This entry searches for the biaxial strain in the (001) plane at which the c-axis product of resistivity and mean free path of ScRu (CsCl type) is 6.465 ×10⁻¹⁶ Ω m², allowing 0.007 ×10⁻¹⁶ Ω m². r2SCAN calculations in the unnamed code supply the values. For reference, the settings that can be run are -1, -0.5, +0.5 and +1 %. Values in between cannot be computed directly.

The run at -0.5 % comes out at 6.618 ×10⁻¹⁶ Ω m². The result lies above the target, and the direction is not yet known. A run at +1 % gives 6.469 ×10⁻¹⁶ Ω m². The target is reached at +1 %, where the value is 6.469 ×10⁻¹⁶ Ω m². In total, two runs were made.